We want the strain along [110] under uniaxial stress at which Mg2SeS (P-4m2) has a transverse strain of 0.29 %. A deviation of up to 0.05 % is acceptable. The calculations use CHGNet 0.3.0 in the chgnet package. The calculations are limited to the settings -1, -0.5, +0.5 and +1 %.

Start with a run at -1 %. This gives 0.51 %.

We have a value that is too high. It is known that a crystal that is stretched in one direction usually shrinks across it. That points the search toward -0.5 %. With -0.5 % we obtain 0.27 %.

The result agrees with the target 0.29 % within the tolerance. We stop after two runs.